Search among point defects in crystals that contain aluminium for a specified change in volume per atom

Which of 9 point defects in crystals that contain aluminium has a change in volume per atom of 0.734 %, within 0.090 %? The change in volume per atom is calculated with GFN1-xTB in tblite, one candidate at a time. The distance to the site's neighbours of each candidate is known from earlier calculations and is listed in the following table.

\begin{tabular}{lrrr}
\hline
candidate & crystal structure & defect & mean distance to neighbours (Å) \\
\hline
Al3GaAsP3 & Pmm2 & Sn-doped, cell of 32 atoms & 2.630 \\
GaAl3As4 & Pm & Si-doped, cell of 32 atoms & 2.355 \\
Al4AsP3 & P-4m2 & 12.5\% Ge, +1.5\% biaxial strain in the (001) plane & 2.596 \\
Al3Ga4As7 & Cm & Se-doped, cell of 28 atoms & 2.493 \\
GaAlP2 & Pmn2\_1 & 12.5\% Cd, +1.5\% biaxial strain in the (001) plane & 2.647 \\
Al2Ga4As5N & Pm & Ge-doped, cell of 24 atoms & 2.440 \\
Al2GaInP4 & Pm & Hg-doped, cell of 32 atoms & 2.596 \\
Al4Ga2As5P & P3m1 & Te-doped, cell of 36 atoms & 2.637 \\
Al2Ga3As2P3 & Cm & 16.7\% Mg & 2.498 \\
\hline
\end{tabular}

In earlier results for point defects in crystals that contain aluminium, the distance to the site's neighbours and the change in volume per atom mostly rise together: a larger distance to the site's neighbours is accompanied by a larger change in volume per atom. The choice of candidates follows this trend.

The first candidate is Ge-doped Al2Ga4As5N, and its change in volume per atom comes out as 0.072 %. Too low a value calls for a larger distance to the site's neighbours, and Al2Ga3As2P3 with 16.7% Mg, with 2.498 Å, is calculated next, yielding 0.328 %. The value falls short of the target. Next, Al4AsP3 with 12.5% Ge is chosen for its larger distance to the site's neighbours (2.596 Å), and 0.757 % is obtained. The target, 0.734 %, is met by this crystal, which is therefore the one sought.